Finding the biaxial strain in the (111) plane that gives ZnO (zinc blende) a target density

Using PBEsol in Quantum ESPRESSO, I searched for the biaxial strain in the (111) plane that gives ZnO (zinc blende) a density of 5.61 g/cm³, within 0.01 g/cm³. My calculations cover 0, +1, +2 and +3 % and nothing else.

My first run is at 0 % and yields 5.74 g/cm³. So far the result is too high, and stretching a crystal usually lowers its density. I therefore tried +1 % next and got 5.67 g/cm³.

From a straight line through the last two points, the target should lie at about +1.9 %. The closest setting I can use is +2 %, and it gives 5.61 g/cm³. With this, the search is done. The result is within the tolerance, and it took three runs.